This search varies the pressure for AlInCdO4 (R3m) until its change in volume per atom comes within 0.100 % of -1.058 %. Each run uses PBE in VASP 6.6.1. Runs are possible only at 1.5, 3, 4.5 and 6 GPa.

We start at 3 GPa and get -1.957 %. That is too low. One run does not show which way to go, so a second run follows at 4.5 GPa. It gives -2.862 %. The last two runs, joined by a straight line, point to about 1.5 GPa. The next run, at 1.5 GPa, the nearest available setting, gives -1.005 %. The result is close enough to the target of -1.058 %. The search stops here.